The aim is to set the strain along [100] under uniaxial stress so that SiO2 (C222_1) reaches a volume per atom of 15.38 Å³, to within 0.02 Å³. Calculations with rigid-ion Morse in LAMMPS are used for this. The available settings are -0.75, 0, +0.75 and +1.5 %. No others can be run.

Run one, at 0 %, returns 15.18 Å³. The current value is too low. It is known that stretching a crystal usually gives it more volume. This points towards +1.5 %, which gives 15.53 Å³. From the last two runs, a linear estimate gives roughly +0.86 %. The closest setting we can use is +0.75 %. There the value is 15.37 Å³. The result falls within the tolerance. No further runs are needed.